### A target longitudinal speed of sound among crystals of space group P3m1

Using MACE-MPA-0 in MACE, we work through 12 crystals of space group P3m1, one at a time, in search of a longitudinal speed of sound of 2.73 km/s within 0.20 km/s.

The mean atomic mass of each candidate is already known and appears in the following table.

| candidate | mean atomic mass (u) |
|---|---|
| Ge5Sn7 | 100 |
| Hg4Te2SeS | 146 |
| HfTaNb4N6 | 68 |
| Sr3CaMg8 | 41 |
| TiAlRh | 59 |
| AlCoCu | 50 |
| Hg6TeSe3S2 | 136 |
| MgZrN2 | 36 |
| Mg2HgSeS2 | 65 |
| Ti3W3C2N4 | 65 |
| MgZn2O3 | 34 |
| HfCr2WN4 | 65 |

Earlier results establish a rule that holds for crystals of space group P3m1: as the mean atomic mass rises, the longitudinal speed of sound mostly falls. This rule steers the search.

The search starts at Mg2HgSeS2, whose longitudinal speed of sound is 4.04 km/s. Since the result is too high, the next candidate has a higher mean atomic mass. We choose Ge5Sn7 (100 u) and obtain 3.42 km/s. From a linear estimate through the last two results, the target lies at a mean atomic mass of about 139 u. The closest remaining crystal, Hg6TeSe3S2 (136 u), gives 2.81 km/s. This crystal is the one the search looks for, so it ends here.